At which biaxial strain in the (0001) plane does the density of TiVWC2 (R3m) reach 8.900 g/cm³, within 0.020 g/cm³? We answer this with calculations using PBEsol in VASP. One practical point before we go on: calculations can be done only at 0, +1.2, +2.4 and +3.6 %.

The first run, at +2.4 %, gives 9.047 g/cm³. The value so far is too high. Since stretching a crystal usually lowers its density, the next run uses +3.6 %, and it gives 8.905 g/cm³. We have hit the target of 8.900 g/cm³ closely enough, so no more runs are needed. In total the search took two runs.